# The mean nearest-neighbour distance of ZrTaNb2N4 (P3m1) as a function of biaxial strain in the (0001) plane: work so far

For ZrTaNb2N4 (P3m1), the task is to tune the biaxial strain in the (0001) plane until the mean nearest-neighbour distance is 2.2325 Å, within 0.0020 Å. Each setting is calculated with SevenNet-l3i5 in SevenNet. The available settings are -2.4, -1.2, 0, +1.2 and +2.4 %, and any answer must come from this list.

At 0 %, the starting point, the result is 2.2236 Å. Our current value was too low. Physics helps here: stretching a crystal usually moves its atoms apart. That fixes the side of the next setting, +2.4 %, and the run there gave 2.2385 Å. The last two runs define a straight line that crosses the target at about +1.4 %. At +1.2 %, the closest setting we can use, the result is 2.2317 Å. The value is within the tolerance, and we stopped the search at this point, after three runs in total.